# On finding a specified mean nearest-neighbour distance among crystals that contain phosphorus

The target is a mean nearest-neighbour distance of 2.4070 Å, with a tolerance of 0.0040 Å, and the candidates are 11 crystals that contain phosphorus. Their mean nearest-neighbour distance is calculated individually with GFN1-xTB in tblite 0.8.0. The candidates are listed below with their mean atomic mass, which is known beforehand.

```
candidate    structure  mean atomic mass (u)
In5AsP4           Imm2                    77
AlGa7As5P3          Cm                    61
Al3Ga3As4P2         P1                    54
AlGa3P4             Cm                    45
AlIn2P3           P3m1                    58
In6As3P2N         P3m1                    82
AlGa4As4P        I-4m2                    64
Al4AsP3           Amm2                    34
AlGa4As3P2          Cm                    59
Al4GaP5          I-4m2                    33
B4P3N               Cm                    19
```

In earlier results for crystals that contain phosphorus, the mean atomic mass and the mean nearest-neighbour distance mostly rise together, a higher mean atomic mass corresponding to a larger mean nearest-neighbour distance. This trend directs the search.

1. The first calculation, for AlGa7As5P3, yields a mean nearest-neighbour distance of 2.4439 Å.
2. The value lies above the target. Choosing a lower mean atomic mass, the next candidate is AlIn2P3 at 58 u, giving 2.4867 Å.
3. Contrary to expectation, the calculation for AlIn2P3 moves the result away from the target. The mean atomic mass is therefore not decisive by itself. The search is continued. Since the value is too high, the search moves to a lower mean atomic mass and takes Al3Ga3As4P2 (54 u), which yields 2.4034 Å.

The crystal sought has thereby been found, after three runs in total.